# Screening of crystals that contain molybdenum for a given density

Calculations with PBEsol in the unnamed plane-wave code are used to find which of 12 crystals that contain molybdenum has a density of 9.6 g/cm³ to within 0.3 g/cm³, treating one candidate at a time. For all candidates, the mean atomic mass is available beforehand, as listed below.

```
candidate,structure,mean atomic mass (u)
CsCuMoS4,F-43m,60.09
CuIrMo2,Pmm2,111.92
TaWMo2N4,Pmm2,76.59
CoCu2Mo,P4mm,70.49
Mo2GeC,P6_3/mmc,69.14
WMoN2,R3,76.95
TaW5Mo2,I4/mmm,161.51
Ti2RuMo,Heusler,73.19
MoSi2,P6/mmm,50.71
NbMoCN,P3m1,53.72
WMo2,I4/mmm,125.25
Ti2MoN3,Immm,38.95
```

For crystals that contain molybdenum, the density is mostly higher where the mean atomic mass is higher, according to earlier results. This relation informs the selection.

1. Beginning with MoSi2, the calculation yields a density of 6.2 g/cm³.
2. To bring the result up, a candidate with a higher mean atomic mass is needed. The next calculation is for WMoN2, with a mean atomic mass of 76.95 u, and gives 13.0 g/cm³.
3. Joining the last two results by a straight line places the target near a mean atomic mass of 63.83 u. Among the candidates left, CsCuMoS4 (60.09 u) is the closest, and its calculation yields 2.7 g/cm³.
4. From the last two results, a straight line gives a mean atomic mass of about 71.38 u as the estimate for the target. The candidate closest to it among those remaining is CoCu2Mo (70.49 u), for which the calculation gives 9.7 g/cm³.

The calculation for CoCu2Mo gives 9.7 g/cm³, which meets the target of 9.6 g/cm³. In total, four runs were required.